### Searching among crystals of four elements for a given minimum direct gap

Which of 9 crystals of four elements has a minimum direct gap of 4.0 eV, within 0.1 eV? The minimum direct gap is calculated with r2SCAN in the unnamed code, one candidate at a time.

Known values of mean atomic mass for the candidates are listed below.

```
candidate	structure	mean atomic mass (u)
Ba2Al3InO8	P3	42.7
CdAg2SiS4	I-42m	60.6
AlGaInSb3	Imm2	96.1
La4CdS6O	P6_3mc	73.0
HfTiZn2O6	R3	45.3
LiGaMo2O8	P-1	33.0
CuAu2PS4	I-4	77.1
ZrHf2GeO8	R3m	54.1
ScTaPb2O6	Amm2	73.6
```

Previous results for crystals of four elements relate the two properties. Those with a higher mean atomic mass mostly have a smaller minimum direct gap, and this directs the choice. For the first candidate, HfTiZn2O6, the calculated minimum direct gap is 3.6 eV. Since the value is too low, the search moves to a lower mean atomic mass. Ba2Al3InO8, with 42.7 u, gives 3.6 eV. A value below the target calls for a lower mean atomic mass. The choice is LiGaMo2O8, whose mean atomic mass is 33.0 u, and its result is 4.0 eV. LiGaMo2O8 gives 4.0 eV and satisfies the requirement. In total, three runs were made.